Picking a crystal with a given band gap from crystals of space group P3m1

We are looking for a crystal among 14 crystals of space group P3m1 with a band gap of 2.521 eV, give or take 0.100 eV. Each candidate is calculated in turn with PBEsol in Elk 10.4.9. The crystal structures had been relaxed with PBE before these calculations.

We already have the mean atomic mass for each candidate, so we list it here:

```
candidate   mean atomic mass (u)
HgSnAsN                      102
Ge3Pb                        106
In3As2P                       88
ScAlN2                        25
Al2GaSb3                      81
In2PN                         69
YAlO3                         33
SiGe                          50
Zn3CdSe2S2                    66
InAg                         111
Mg2SeS                        40
LaScO3                        46
Zn3Te2Se                      88
ZrHfCN                        74
```

Among crystals of space group P3m1, a higher mean atomic mass has mostly gone together with a smaller band gap in earlier results, which helps guide the choice here. Our first calculation is for SiGe. The result is 0.384 eV. That is too low. The next candidate, ScAlN2, has a lower mean atomic mass (25 u) and gives 3.071 eV. A linear estimate from the last two results points to a mean atomic mass of roughly 30 u. The closest remaining candidate is YAlO3, at 33 u, which gives 2.540 eV. The result falls inside the tolerance, so this crystal is the one we were after.